Finding the right biaxial strain in the (11-20) plane for a chosen in-plane stress in Ti3Co7Mo3 (R3m)

The aim is to find the biaxial strain in the (11-20) plane that gives Ti3Co7Mo3 (R3m) an in-plane stress of 3.32 GPa, within 0.60 GPa. This is worked out with a series of calculations using PET-OMAD-S in UPET. Only -1.5, -0.75, +0.75 and +1.5 % are available as settings for the runs.

The search opens at -0.75 %, with a result of -3.15 GPa. The value so far is too low. Since more stretching needs more tensile stress, the next setting to try is +0.75 %, which gives 3.01 GPa. That is within the tolerance, so the search ends here after two runs.